The goal is an effective hole mass of 2.1 mₑ, within 0.1 mₑ. The candidates are 11 crystals that contain germanium. We compute them one by one using PBE in VASP 6.6.1.

First, the known values. Earlier calculations give each candidate's band gap, as listed here.

```
candidate,structure,band gap (eV)
Ag2GePbSe4,I-4,0.518
GeTe,rock salt,0.376
Cs2Ge2I3Cl3,P-4m2,0.774
ZrHfTiGeO8,I-4,3.133
Mg4GeSnO8,P3m1,2.558
Li2In2SiGe3O12,P1,2.667
ZnGeO2,Cmc2_1,1.304
HfGeO4,Pmn2_1,1.855
SiGeO4,Pmmm,2.604
La2GePbO6,I4/m,1.641
Hf2SiGeO8,Cmm2,2.606
```

For crystals that contain germanium, a larger band gap mostly goes with a larger effective hole mass. That is what earlier results show. So it guides which candidate we pick.

Take Li2In2SiGe3O12 first. It gives 2.7 mₑ. That is too high. So we want a crystal whose band gap is smaller. We take SiGeO4, with a band gap of 2.604 eV. It gives 1.3 mₑ. We fell short. So we pick Hf2SiGeO8, which has a larger band gap of 2.606 eV. The result is 2.1 mₑ. That result falls inside the tolerance. The search ends here with this crystal, after three runs.